Among 11 crystals that contain arsenic, the aim was to find one whose mean nearest-neighbour distance is 2.42 Å, give or take 0.01 Å. Each candidate was calculated in turn with PET-OMAD-S, using UPET 0.3.1.

We already have the mean atomic mass for all of them, as listed here.

| candidate | structure | mean atomic mass (u) |
|---|---|---|
| Al3As2P | Cc | 43.63 |
| Hf2AsC | R-3m | 110.98 |
| Ga2InSbAs2 | P3m1 | 87.64 |
| Al3GaAs3P | Pm | 50.80 |
| SrPd2As2 | P4/nmm | 90.06 |
| GaIn3As4 | P-43m | 89.23 |
| Ga7Sb4As3 | R3m | 85.70 |
| In3AsN2 | Imm2 | 74.57 |
| InAs | wurtzite | 94.87 |
| Al4AsP3 | R3m | 34.47 |
| Al5AsP4 | I-4 | 33.37 |

For crystals that contain arsenic, previous results suggest that where the mean atomic mass is higher, the mean nearest-neighbour distance is mostly larger too. I let that guide the search. The search began with InAs, giving 2.64 Å. With the result too high, I turned to Al3GaAs3P, which has a lower mean atomic mass (50.80 u), and obtained 2.41 Å. So this is the crystal in question, and the search ended after two runs.